We determine the pressure at which the lattice parameter a of CoNiMo2Si8 (P2/m) reaches 6.34 Å to within 0.01 Å, using PBE calculations performed with VASP 6.6.1. Calculations could be carried out only at 0, 4, 8 and 12 GPa.

We begin at 0 GPa, which gives 6.40 Å.

The current value is too high. As pressure usually shortens the lattice parameters, the appropriate next setting is 4 GPa, for which the calculation returned 6.34 Å. The value thus meets the target of 6.34 Å within the stated tolerance, and the search ends here after two runs.